# Finding the biaxial strain in the (10-10) plane that gives Ta3V7Ge6 (P-62m) a chosen density

For Ta3V7Ge6 (P-62m), we look for the biaxial strain in the (10-10) plane that brings the density to 9.26 g/cm³, allowing a tolerance of 0.03 g/cm³. Each run is a PBEsol calculation in Quantum ESPRESSO. Keep in mind that runs are possible at 0, +1.5, +3 and +4.5 % and at no other settings.

We begin at +4.5 %, which gives 9.07 g/cm³.

The result is too low. Physics helps with the next choice here: stretching a crystal usually lowers its density. Following this, we move to +1.5 %, which gives 9.44 g/cm³.

If we draw a straight line through the last two results, it meets the target near +3.0 %. We therefore run at +3 %, the closest available setting, and obtain 9.25 g/cm³.

With this, the target of 9.26 g/cm³ is met within the tolerance, and we stop.